## Searching films with (010) faces for a given ionisation energy

Calculations with PBE, run in VASP, are made one candidate at a time to find which of 11 films with (010) faces reaches an ionisation energy of 6.026 eV, within 0.100 eV. Below, the band gap of each candidate is given as found in earlier calculations.

| candidate | crystal structure | film | band gap (eV) |
|---|---|---|---|
| Mg2ZnO3(010) | Immm | 8.5 Å | 2.4 |
| CdSb(010) | Pbca | 8.4 Å | 0.6 |
| Al2CO(010) | Ima2 | 7.8 Å | 0.6 |
| NbAlO4(010) | Cmmm | 6.6 Å | 2.9 |
| AlGaSbAs(010) | Cm | 8.4 Å | 1.0 |
| TiSnO4(010) | – | 10 Å, O at the surface | 1.5 |
| Al5GaAs4P2(010) | Cm | 6.0 Å | 0.4 |
| Al3Ga2Sb3As2(010) | Cm | 8.5 Å | 0.9 |
| Bi4AsTe4I(010) | C2/m | 8.7 Å | 0.4 |
| GeSnO4(010) | Pmn2_1 | 9.3 Å | 1.5 |
| Li2AgBr3(010) | C2/m | 6.0 Å | 2.8 |

For films with (010) faces, earlier results suggest that the band gap and the ionisation energy tend to rise together. Candidates with a larger band gap are therefore expected to have a higher ionisation energy. For Al2CO(010), the first candidate, the calculated ionisation energy is 4.187 eV. To bring the value up, the search moves to a larger band gap. With 2.4 eV, Mg2ZnO3(010) is chosen, and it gives 5.046 eV. Too low. A larger band gap should help, so NbAlO4(010) (2.9 eV) comes next and yields 7.060 eV. Next comes Li2AgBr3(010), whose band gap of 2.8 eV is closest to the linear estimate of 2.6 eV. Its result is 6.061 eV. That matches the target of 6.026 eV, so this is the crystal that was sought.